### Finding the biaxial strain in the (111) plane that gives GaCo (CsCl type) the wanted Fermi velocity

Using the unnamed code with r2SCAN+rVV10, I searched for the biaxial strain in the (111) plane at which the Fermi velocity of GaCo (CsCl type) comes to 2.69 ×10⁵ m/s, within 0.01 ×10⁵ m/s. For this check, the available settings are -1.5, -0.75, 0, +0.75 and +1.5 %, so the answer has to come from one of those.

At 0 % the result is 2.67 ×10⁵ m/s. The value is below the target, but one run says nothing about the slope. A second run at -0.75 % gives 2.69 ×10⁵ m/s. This one is inside the tolerance, and the search ends with two runs.